A crystal with a shear modulus of 21.71 GPa, within 1.00 GPa, was sought among 10 crystals of space group Pmm2. The shear modulus was calculated for one candidate after another with LDA in SIESTA. Listed below is the formation energy of each candidate, taken from earlier calculations.

| candidate | formation energy (eV/atom) |
|---|---|
| Mg2ZnHgTe3S | -0.617 |
| Mg3CdTe3Se | -0.768 |
| WMo3Te8 | -0.200 |
| AlGaPN | -0.695 |
| AlGaBiP | -0.107 |
| MgSn3O4 | -1.774 |
| CuAg2Sn | 0.049 |
| AlGaSbP | -0.250 |
| Mg3AsP | -0.561 |
| Mg3CdTe2SeS | -0.922 |

For crystals of space group Pmm2, a higher formation energy has been found in earlier results to go mostly with a higher shear modulus. The choice was guided by this. For AlGaSbP, the first candidate, the shear modulus came out as 38.72 GPa. To bring the result down, AlGaPN was taken next, as its formation energy of -0.695 eV/atom is lower. It gave 66.00 GPa. For AlGaPN, the result went the wrong way, which shows that the formation energy does not decide everything. The search was continued from there. To bring the result down, MgSn3O4 was taken next, as its formation energy of -1.774 eV/atom is lower. It gave 21.51 GPa. The target of 21.71 GPa is met within the tolerance, so this crystal is the one that was sought.